The search here runs through 15 sodium-doped crystals, looking for a maximum gap near the Fermi level of 1.55 eV within 0.10 eV. Each candidate is calculated in turn with PBEsol, using the unnamed plane-wave code. The table below lists the change in volume per atom of each candidate, taken from earlier calculations.

\begin{tabular}{lrrr}
\hline
candidate & crystal structure & defect & change in volume (\%) \\
\hline
HfO2 & P2\_1/c & Na-doped, cell of 24 atoms & 2.5 \\
Sc4C3 & I-43d & Na-doped, cell of 28 atoms & 0.1 \\
CdS & zinc blende & Na-doped, cell of 32 atoms & 0.6 \\
SrCaTi2O6 & I-42m & Na-doped, cell of 40 atoms & 0.4 \\
AgMo2BiO8 & I-4 & Na-doped, cell of 48 atoms & -0.1 \\
CdSbS2Br & C2/m & Na-doped, cell of 30 atoms & -0.1 \\
Pb5Te3Se2 & R-3m & Na-doped, cell of 30 atoms & -1.1 \\
Li2S & antifluorite & Na-doped, cell of 48 atoms & 1.8 \\
Ag3SO4F & P-43m & Na-doped, cell of 36 atoms & -0.5 \\
Mg2PN3 & Cmc2\_1 & Na-doped, cell of 48 atoms & 1.0 \\
AlN & wurtzite & Na-doped, cell of 48 atoms & 1.9 \\
SiN2 & Pa-3 & Na-doped, cell of 48 atoms & 2.6 \\
MgGeO3 & R-3 & Na-doped, cell of 40 atoms & 1.6 \\
LiInTe2 & I-42d & Na-doped, cell of 32 atoms & 2.2 \\
SrSiO3 & cubic perovskite & Na-doped, cell of 40 atoms & -1.0 \\
\hline
\end{tabular}

Among sodium-doped crystals, a larger change in volume per atom has mostly gone together with a larger maximum gap near the Fermi level in earlier results, and that pattern guides the search.

A calculation for Na-doped Ag3SO4F opens the search and yields 0.70 eV.

Below the target, then. Next in line is Na-doped SrCaTi2O6, chosen for its larger change in volume per atom of 0.4 %, and it gives 2.20 eV.

Since the value is above the target, Na-doped CdSbS2Br follows, its change in volume per atom of -0.1 % being smaller. It returns 1.60 eV.

That matches the target of 1.55 eV, so this crystal is the one sought.